Selection of films that contain aluminium by electron affinity

Among 13 films that contain aluminium, one with an electron affinity of 1.20 eV, within 0.10 eV, was sought. Each candidate was calculated in turn with PBE0@PBE in GPAW 26.7.0. Relaxed structures were taken from prior r2SCAN calculations.

Values of the band gap were available from earlier calculations for all candidates. They are collected in the table below.

| candidate | crystal structure | film | band gap (eV) |
|---|---|---|---|
| YAlO3(11-20) | R-3c | 10.5 Å | 6.535 |
| Ga3AlAs4(11-20) | P3m1 | 6.0 Å | 2.219 |
| Al2GaSb2As(010) | Imm2 | 19.1 Å | 1.765 |
| Ga3AlN4(010) | Cm | 6.3 Å | 4.003 |
| Cs3AlF6(110) | Fm-3m | 6.5 Å | 7.497 |
| Al4GaSb5(010) | Imm2 | 10.9 Å | 1.823 |
| AlGaInN3(100) | P2_1 | 9.8 Å | 3.175 |
| AlGa4InN6(010) | Cm | 9.8 Å | 3.584 |
| Al2InBP4(11-20) | P3m1 | 3.8 Å | 2.668 |
| AlIn2AsP2(010) | Cm | 8.2 Å | 2.704 |
| Al2Se3(010) | Cc | 13.4 Å | 3.601 |
| Al2GaInN4(010) | Cm | 4.8 Å | 2.947 |
| Al2Si2O7(001) | C2/c | 8.8 Å | 7.187 |

Among films that contain aluminium, a larger band gap mostly went with a smaller electron affinity in earlier results, and the search made use of this.

1. The first candidate was AlGa4InN6(010), with an electron affinity of 3.61 eV.
2. Being too high, this pointed to a crystal with a larger band gap. The choice was Cs3AlF6(110), with 7.497 eV, and it gave 0.86 eV.
3. The straight line through the two latest results met the target at a band gap of about 7.013 eV, and Al2Si2O7(001), at 7.187 eV, was the nearest candidate left. It gave 1.20 eV.

With this, the crystal matching 1.20 eV had been found, after three runs.